This search covers 12 crystals of four elements and targets an elastic constant C33 of 94.8 GPa within 9.0 GPa. The elastic constant C33 is calculated for each candidate in turn, with PET-OMat-S in UPET. For each candidate, the volume per atom is already known from earlier calculations:

```
candidate,structure,volume per atom (Å³)
Li2IrMoO6,R-3,10.274
Mn6Ga2CN,P4/mmm,10.869
Zn2AuIrGe2,R3m,18.498
YAlInN3,P3m1,12.066
Co2NiSiGe,P-6m2,12.392
AlGaBP3,P3m1,17.729
MnFeNi4Pd2,P4/mmm,12.450
Mn2CoPdSb2,R3m,18.201
GaInBiP,R3m,29.766
Zr2FeRuSe2,R3m,17.822
Mn2GaFeC,P4/mmm,10.897
BaSrIn4P4,P-3m1,27.803
```

We are guided by a trend from earlier results for crystals of four elements: a larger volume per atom mostly comes with a lower elastic constant C33.

Starting with Mn6Ga2CN, we obtain an elastic constant C33 of 305.3 GPa. The result is above the target. Next is BaSrIn4P4, with a larger volume per atom of 27.803 Å³, giving 93.9 GPa. This is the crystal we were after, which completes the search.